The question here is which of 11 crystals of space group P4/mmm has an elastic constant C13 of 171 GPa, within 7 GPa. The elastic constant C13 was calculated with PET-OMAD-S in UPET, for one candidate at a time.

Earlier calculations give the mean nearest-neighbour distance of every candidate. These values are collected in the table below.

```
candidate	mean nearest-neighbour distance (Å)
AlPt5P	2.520
TaNbRu2	2.692
LiSb	3.070
Ti2Al5W	2.734
Al2CuRu	2.560
CdPbSe2	2.942
Cs2YAgI6	3.132
MgCdTeSe	2.886
Cs2InAgI6	3.120
ZnPt	2.651
CsIn4Se3	3.051
```

For crystals of space group P4/mmm, earlier results indicate that the elastic constant C13 is mostly lower where the mean nearest-neighbour distance is larger. The choice of candidates follows this trend. For the first candidate, Cs2InAgI6, the calculation yields an elastic constant C13 of 11 GPa. The result falls short of the target, which points to a crystal with a smaller mean nearest-neighbour distance. For ZnPt, with 2.651 Å, the value is 156 GPa. The linear estimate based on the last two results is a mean nearest-neighbour distance of about 2.602 Å. We therefore calculated Al2CuRu, whose mean nearest-neighbour distance of 2.560 Å is the closest among those left, and obtained 111 GPa. The result for Al2CuRu moved away from the target, against the rule of thumb, so the mean nearest-neighbour distance is not all that matters here. The search continues nonetheless. Since the result is too low, we moved to a smaller mean nearest-neighbour distance and calculated AlPt5P (2.520 Å), obtaining 173 GPa. This crystal therefore meets the requirement, and no further candidates need to be calculated.